The task is to find the uniaxial strain along z at which the pressure of LiF (rock salt) reaches 1.59 GPa, to within 0.20 GPa. Calculations with PBEsol in the unnamed plane-wave code are used to answer it. The settings that can be calculated are -3, -2.5, -2, -1.5, -1, -0.5, +0.5, +1, +1.5, +2, +2.5 and +3 %. Values in between cannot be run.

Starting at -1.5 %, the value obtained is 1.15 GPa.

The value so far is too low. Since stretching a crystal lowers the pressure in it, the next setting is -2.5 %, on the side this indicates. It gives 2.02 GPa.

The last two runs, joined by a straight line, point to about -2.01 %. The run at -2 %, the nearest available, gives 1.57 GPa.

This meets the target of 1.59 GPa within tolerance. The search is complete after three runs.

The table below lists each run in turn, from first to last.

| strain (%) | pressure (GPa) |
|---|---|
| -1.5 | 1.15 |
| -2.5 | 2.02 |
| -2 | 1.57 |